### Finding a target band gap among crystals that contain magnesium

I looked for a crystal with a band gap of 3.643 eV, within 0.100 eV, among 11 crystals that contain magnesium, working through them one at a time with PBE in CP2K. I should add that the structures used here had already been relaxed with PBEsol. I started from the known mean atomic mass of each candidate, listed in the table below.

```json
[
  {"candidate": "Mg3Cd5O8", "structure": "P3m1", "mean atomic mass (u)": 48},
  {"candidate": "Mg2Sc2AlGaO8", "structure": "Pm", "mean atomic mass (u)": 26},
  {"candidate": "Lu2MgTiO6", "structure": "P4/mmm", "mean atomic mass (u)": 52},
  {"candidate": "MgZnAgSn", "structure": "F-43m", "mean atomic mass (u)": 79},
  {"candidate": "MgGeN2", "structure": "R-3m", "mean atomic mass (u)": 31},
  {"candidate": "LiMg6MnO8", "structure": "P4/mmm", "mean atomic mass (u)": 21},
  {"candidate": "MgFeCuMo", "structure": "P4mm", "mean atomic mass (u)": 60},
  {"candidate": "MgZnHgSe3", "structure": "P3m1", "mean atomic mass (u)": 88},
  {"candidate": "Mg4SiGeSn2N8", "structure": "P1", "mean atomic mass (u)": 34},
  {"candidate": "MgTiO3", "structure": "R-3", "mean atomic mass (u)": 24},
  {"candidate": "MgZn2O3", "structure": "P3m1", "mean atomic mass (u)": 34}
]
```

For crystals that contain magnesium, earlier results show the mean atomic mass and band gap mostly move in opposite directions: where the mean atomic mass is higher, the band gap is mostly smaller. That guided the choice.

The first candidate was Mg3Cd5O8, with a band gap of 0.176 eV.

Being too low, the result pointed to a crystal with a lower mean atomic mass. That was MgTiO3, at 24 u, with a result of 3.618 eV.

That makes this crystal the one being looked for, and the search stops here.